Tuning the lattice parameter c of In3Cu2Sn (Amm2) through the pressure

We want to find the pressure at which the lattice parameter c of In3Cu2Sn (Amm2) reaches 17.251 Å, within 0.030 Å. To answer this, we run PBEsol calculations in SIESTA 5.4.2. The settings open to us are limited to 0, 1.5, 3 and 4.5 GPa, so only these can be considered.

The first run, at 1.5 GPa, gives 17.049 Å. The result is too low. Physics helps with the next choice here: pressure usually shortens the lattice parameters. Following this, we move to 0 GPa, which gives 17.249 Å. The result is within the tolerance of the target value, so no further runs are needed. In total the search took two runs.